# Finding the biaxial strain in the (0001) plane that gives ScInO3 (P6_3/mmc) the wanted minimum direct gap

The minimum direct gap of ScInO3 (P6_3/mmc) should come to 2.497 eV, within 0.010 eV. I searched for the biaxial strain in the (0001) plane that does this, using PBEsol in Quantum ESPRESSO. The calculations can only be done at -0.75, 0, +0.75 and +1.5 %, so those are the values to pick from.

At +1.5 %, the result was 2.198 eV. The first run used a setting at one end of the range, and its value was too low. So only settings on one side are left. Next I tried +0.75 %. It gives 2.295 eV. A linear estimate from the last two runs puts the target near -0.81 %. I used -0.75 %, the closest setting available. The result was 2.493 eV. This lies within the tolerance of the target. The search took three runs.